# A screen of films with (001) faces for a target ionisation energy

Using AM05 in SIESTA, we went through 12 films with (001) faces one candidate at a time, looking for one with an ionisation energy of 5.093 eV, within 0.100 eV.

The following table collects the band gap for each candidate, as obtained in earlier calculations.

| candidate | crystal structure | film | band gap (eV) |
|---|---|---|---|
| ZnP2(001) | – | 14 Å, P at the surface | 1.58 |
| ZrHfO4(001) | P2_1 | 10.5 Å | 2.78 |
| YNbO4(001) | P2/c | 10.5 Å | 3.38 |
| Si(001) | diamond | 6.8 Å, H-capped | 1.61 |
| Ta2ZnO6(001) | P4_2/mnm | 13.7 Å | 2.44 |
| RbReO4(001) | I4_1/a | 9.7 Å | 4.24 |
| PbF2(001) | Pnma | 3.9 Å | 4.41 |
| Sn(001) | diamond | 11.6 Å, H-capped | 0.44 |
| Zn3AsP5(001) | – | 14 Å, As at the surface | 1.46 |
| NaBr(001) | rock salt | 11.9 Å | 4.47 |
| MgS(001) | rock salt | 15.5 Å | 2.68 |
| Zn3SbP5(001) | – | 14 Å, Sb at the surface | 1.29 |

We are guided by earlier results for films with (001) faces, in which a larger band gap mostly came with a higher ionisation energy.

First in line is Zn3SbP5(001). Its ionisation energy is 4.067 eV. The value lies below the target, so we move to Ta2ZnO6(001), whose larger band gap of 2.44 eV should help. It gives 7.022 eV. Following a straight line through the previous two results, the target lies at a band gap of about 1.69 eV. We therefore take Si(001), whose band gap of 1.61 eV is closest among the rest, and obtain 5.197 eV. A linear estimate from the two latest results points to a band gap around 1.56 eV, and ZnP2(001) (1.58 eV) is the nearest candidate still left. It gives 4.772 eV. In short, the search comes up empty. Judging by the results so far and the rule we followed, the wanted crystal should have a band gap between 1.58 eV and 1.61 eV, but the candidates not yet computed all lie outside this range. The closest value we obtained was 5.197 eV, for Si(001).